Screening chlorine-doped crystals for a given value of substitution energy

One candidate at a time, SevenNet-l3i5 calculations in SevenNet give the substitution energy of 10 chlorine-doped crystals, with the aim of reaching 2.007 eV within 0.200 eV.

Earlier calculations give the following distance to the site's neighbours for each of the candidates.

```
candidate	crystal structure	defect	mean distance to neighbours (Å)
Ta3Nb3B4C2	P-3m1	Cl-doped, cell of 36 atoms	2.5198
Mg2MnSe3	Immm	Cl-doped, cell of 36 atoms	2.8403
Pb3SeS2	I4/mmm	Cl-doped, cell of 30 atoms	3.2052
Mg3Pb4Se4S3	R3m	Cl-doped, cell of 42 atoms	3.0280
La6In2CO	P4/mmm	Cl-doped, cell of 40 atoms	2.8638
Mg4Se3S	R3m	Cl-doped, cell of 32 atoms	2.6619
SrCaIr3O8	R3m	Cl-doped, cell of 26 atoms	2.3609
GdTaO4	C2/c	Cl-doped, cell of 24 atoms	2.4952
Sr2ZrHfO6	I4/m	Cl-doped, cell of 40 atoms	2.4765
MgZnSe2	P3m1	Cl-doped, cell of 36 atoms	2.7469
```

Since earlier results for chlorine-doped crystals show that those with a larger distance to the site's neighbours mostly have a lower substitution energy, the distance to the site's neighbours of each candidate offered a guide to where its substitution energy would lie.

The search starts with Cl-doped Ta3Nb3B4C2, which gives a substitution energy of 1.102 eV. This is too low, so a crystal with a smaller distance to the site's neighbours is next: Cl-doped SrCaIr3O8, whose distance to the site's neighbours is 2.3609 Å. It gives 2.033 eV. With this, the search has found the crystal it was looking for after two runs.